For Co (fcc), we search for the share of Co replaced by Pt that gives a volume per atom of 11.092 Å³ within 0.200 Å³. The runs use PBEsol in VASP. Calculations are available only at 0, 12.5, 50, 87.5 and 100 %.

The search begins at 100 %, with a result of 15.020 Å³.

The search began at an end of the available settings. That result exceeds the target. The next candidate is 87.5 %, on the only side left. It yields 14.582 Å³.

The last step went the right way but not far enough. The next run, at 12.5 %, gives 11.092 Å³.

The tolerance is met, and the search ends here.

Below, the runs appear in the order in which they were carried out.

| share replaced (%) | volume per atom (Å³) |
|---|---|
| 100 | 15.020 |
| 87.5 | 14.582 |
| 12.5 | 11.092 |